The lattice parameter c of SiGe3 (P-4m2) depends on the pressure. Runs with Tersoff in LAMMPS are used to find where it comes to 5.572 Å, within 0.009 Å. Runs can only be done at 0, 2, 4, 6 and 8 GPa. Nothing in between is available.

The search begins at 0 GPa, with a result of 5.592 Å.

The value so far is too high. Since pressure usually shortens the lattice parameters, the next run moves to 4 GPa, which gives 5.509 Å.

Between 0 GPa and 4 GPa the value crosses the target, so 2 GPa is tried next, giving 5.549 Å.

The search ends without a setting inside the tolerance. 5.572 Å falls between the results for 0 GPa and 2 GPa. Closest: 0 GPa, with 5.592 Å. Interpolating linearly between the two gives roughly 0.9 GPa.